## Finding a crystal with a target effective hole mass among crystals of three elements

Among 8 crystals of three elements, I look for an effective hole mass of 0.785 mₑ within 0.020 mₑ. Each candidate is calculated in turn with GLLB-SC in GPAW 26.7.0. All structures were relaxed with PBEsol prior to the calculations reported here.

For each candidate, earlier calculations provide the band gap, which I list below.

```
candidate  structure  band gap (eV)
Ga2AsP         P-4m2            1.9
AlGa3Sb4       P-43m            0.7
Ge2Bi2Te5         Cm            0.6
ZnSiO3          Ibam            6.5
Zr3Si3N8        R-3m            2.6
MgHgSe2        P-4m2            1.6
Ga3AlN4           Pm            3.9
Mg2PBr         P-6m2            2.9
```

Among crystals of three elements, a larger band gap has mostly gone with a larger effective hole mass in earlier results, and I rely on this to choose among the candidates. A first calculation for Ge2Bi2Te5 yields 0.152 mₑ. Too low. A crystal with a larger band gap comes next, namely Zr3Si3N8 at 2.6 eV, which gives 0.725 mₑ. From a linear estimate based on the last two results, I expect the target near a band gap of 2.8 eV. The nearest remaining candidate is Mg2PBr, at 2.9 eV, which yields 0.775 mₑ. This crystal is the one sought, as its value is close enough to 0.785 mₑ to meet the tolerance.